The question is which of 10 crystals of space group P3m1 has a volume per atom of 13.10 Å³, within 0.80 Å³. I calculated the volume per atom one candidate at a time with PET-OMat-S in UPET.

I started from the mean atomic mass, which is known for all candidates:

| candidate | mean atomic mass (u) |
|---|---|
| In2SbP | 95.59 |
| ZnCrSe2 | 68.83 |
| Ga2InN3 | 49.38 |
| Cd4TeS3 | 84.18 |
| Al3Ga2InN6 | 34.94 |
| SrAlSiH | 35.92 |
| Y3Sc2AlN6 | 38.97 |
| In4As3P | 89.38 |
| AlIn5Sb6 | 110.97 |
| HfSnC2 | 80.31 |

In earlier results for crystals of space group P3m1, the ones with a higher mean atomic mass mostly had a larger volume per atom, which is what I used here.

For AlIn5Sb6, my first candidate, the volume per atom is 35.43 Å³. Since the value is too high, the next choice is Y3Sc2AlN6, whose mean atomic mass is lower at 38.97 u. The result is 12.59 Å³. So this crystal is the answer, after two runs.